Using VASP with PBEsol, we calculate the effective electron mass of 8 crystals of space group Amm2 one at a time, until one reaches 0.344 mₑ within 0.005 mₑ.

Earlier calculations provide the band gap of every candidate, which we collect here.

| candidate | band gap (eV) |
|---|---|
| Be3CdSeS3 | 1.4 |
| Sr3ZrHfSnO9 | 3.9 |
| ScTaGe2O6 | 2.8 |
| PbZrO3 | 2.6 |
| Sc2AlGaAs4 | 0.5 |
| ZnCdS2O8 | 3.1 |
| MgZnCd2Te4 | 1.0 |
| MgCdS2O8 | 3.7 |

Earlier results for crystals of space group Amm2 show that those with a larger band gap mostly have a larger effective electron mass. We use this to guide the choice of candidates.

The first candidate is ZnCdS2O8, and its effective electron mass comes out as 0.430 mₑ. We are above the target, and a crystal with a smaller band gap comes next: PbZrO3, at 2.6 eV. Its result is 0.341 mₑ. With this, the target of 0.344 mₑ is met, and the search among the crystals ends.